This brief records a search for the strain along [11-20] under uniaxial stress that brings the mean nearest-neighbour distance of InP (wurtzite) to 2.538 Å, to within 0.001 Å, using PBEsol as implemented in the unnamed code. Only the settings -2.4, -1.6, -0.8 and 0 % are accessible to the calculations.

At 0 %, the initial calculation yields 2.543 Å. At this stage the result is too high. It is known that stretching a crystal usually moves its atoms apart. The search therefore moves to -0.8 %, where the value is 2.538 Å. The value is sufficiently close to the target of 2.538 Å, and the search is complete after two runs.